I searched for the biaxial strain in the (001) plane at which the volume per atom of Si5SnC6 (Cm) is 11.714 Å³, give or take 0.020 Å³, using GFN1-xTB in tblite. Runs are possible at -1.2, 0, +1.2 and +2.4 % and at no setting in between.

I started at 0 %, which gave 11.546 Å³.

With the current value too low, and given that stretching a crystal usually gives it more volume, the sensible next step was +1.2 %. It produced 11.706 Å³. Since that falls inside the tolerance, no further runs were needed. In total it took two runs.